## Searching among crystals that contain gallium for a particular elastic constant C13

The task: find among 13 crystals that contain gallium one whose elastic constant C13 is 37.69 GPa, within 3.00 GPa. I worked through the candidates one at a time with PET-MAD-S 1.6 in UPET. Earlier calculations already give the formation energy of each candidate, and I have collected them in the table below.

| candidate | formation energy (eV/atom) |
|---|---|
| Ga2Pd (I4/mcm) | −0.4017 |
| AlGaSbP (P3m1) | −0.2984 |
| GaAlAs2 (R3m) | −0.5297 |
| Sc2Ga (P6_3/mmc) | −0.5586 |
| Al2GaBN4 (I-42m) | −1.1644 |
| ScAl2GaN4 (R-3m) | −1.3121 |
| Al3GaInSb5 (R3m) | −0.2417 |
| Al2GaAsN2 (I-4m2) | −0.6835 |
| AlGa4As2P3 (R3m) | −0.5246 |
| GaIn5SbAs5 (P3m1) | −0.3265 |
| AlGaAg2Te4 (I-4) | −0.4012 |
| Al4GaP5 (I-4) | −0.6929 |
| YScGa2N4 (R-3m) | −1.0679 |

Among crystals that contain gallium, earlier results suggest that a higher formation energy mostly goes with a lower elastic constant C13. That gave me a way to choose.

The first candidate is ScAl2GaN4, and its elastic constant C13 comes out as 76.07 GPa. The value is too high, so the next candidate has a higher formation energy: YScGa2N4, at −1.0679 eV/atom, giving 90.50 GPa. With YScGa2N4, the value went the wrong way despite the rule of thumb. Clearly the formation energy is not the whole story, and the search continues. Since the value is too high, I chose Sc2Ga, with a formation energy of −0.5586 eV/atom, which is higher. The result is 35.98 GPa. This is the crystal I was looking for, and the search ends after three runs.